## Matching a target shear modulus within crystals that contain calcium

12 crystals that contain calcium are candidates. Target shear modulus: 113.77 GPa, within 2.00 GPa. Each is calculated in turn with PBEsol in the unnamed plane-wave code. Volume per atom for each candidate, from earlier calculations:

| candidate | volume per atom (Å³) |
|---|---|
| Ca2AuBrO2 (R-3m) | 19.4 |
| Ca2Mg4Te5S (C2/m) | 26.0 |
| CaSO4 (Pmn2_1) | 12.8 |
| Ca2MgHg3O6 (C2/m) | 15.7 |
| CaCu2Sn2 (C2/m) | 20.7 |
| SrCaHfTiO6 (Pmm2) | 12.9 |
| CaSeO4 (Cmcm) | 13.9 |
| CaWS4 (I4_1/a) | 23.3 |
| BaCaTi2O6 (Fm-3m) | 12.0 |
| CaPbCl4 (R-3m) | 25.9 |
| Ca3GeS (Pnma) | 26.9 |
| CaBeO4 (P2_1/c) | 9.3 |

Earlier results for crystals that contain calcium show that those with a larger volume per atom mostly have a lower shear modulus. This guides the choice.

1. Ca3GeS first: 22.27 GPa.
2. The value lies below the target, and a candidate with a smaller volume per atom is taken: BaCaTi2O6 (12.0 Å³), which gives 114.92 GPa.

This is the crystal sought, found after two runs.